Sought: a crystal among 9 crystals of three elements whose band gap is 2.669 eV, within 0.100 eV. The band gap is obtained with PBEsol+D3(BJ) in VASP, for one candidate at a time.

The following table lists the candidates together with their volume per atom, taken from earlier calculations.

| candidate | structure | volume per atom (Å³) |
|---|---|---|
| GaAlN2 | Pmn2_1 | 10.7 |
| Cd4Te3S | P-43m | 30.6 |
| LiAlSi | half-Heusler | 16.5 |
| In2CdO4 | spinel | 13.7 |
| AlGa2N3 | P6_3mc | 10.9 |
| Al4SbAs3 | P-43m | 23.8 |
| Li2AuSn | F-43m | 15.9 |
| SrSnO3 | Imma | 13.1 |
| NaHS | R3m | 15.5 |

Earlier results for crystals of three elements show that those with a larger volume per atom mostly have a smaller band gap. This was used to guide the choice of candidates.

The search begins with LiAlSi, which gives 0.000 eV. Since the value is too low, a candidate with a smaller volume per atom is chosen. GaAlN2 (10.7 Å³) gives 3.018 eV. A straight line through the last two results puts the target at a volume per atom of about 11.4 Å³. Of the remaining candidates, AlGa2N3 comes closest (10.9 Å³), and it gives 2.600 eV. The target 2.669 eV is thereby met, so this crystal was taken as the one looked for.